Among 9 crystals that contain sodium, one with a density of states near the Fermi level of 0.165 states/eV per atom, within 0.006 states/eV per atom, is sought. Candidates are calculated one at a time with LDA (VWN) in FLEUR MaX-R8.1. These calculations use structures previously relaxed with PBEsol. Each candidate comes with a known mean atomic mass, listed below.

```
candidate	mean atomic mass (u)
NaHg3 (Cu3Au type)	156.2
NaPb3 (Cu3Au type)	161.1
Na2F (CdI2 type)	21.7
NaAg2 (cubic Laves)	79.6
Na2ZnGe (F-43m)	46.0
NaCu2 (P6/mmm)	50.0
NaWO2 (R-3m)	59.7
NaMoO2 (R-3m)	37.7
NaIn (Fd-3m)	68.9
```

In earlier results for crystals that contain sodium, mean atomic mass and density of states near the Fermi level mostly rise together, a higher mean atomic mass coming with a higher density of states near the Fermi level. The next candidate is chosen accordingly.

The first result, for NaWO2, is 0.219 states/eV per atom.

The value is too high, so NaMoO2 is tried next for its lower mean atomic mass of 37.7 u. It gives 0.267 states/eV per atom.

The result for NaMoO2 moved away from the target, against the rule of thumb, so the mean atomic mass is not all that counts. The search goes on. To bring the result down, we choose a crystal with a lower mean atomic mass, Na2F at 21.7 u, which gives 0.168 states/eV per atom.

That meets the target of 0.165 states/eV per atom, and the search stops after three runs.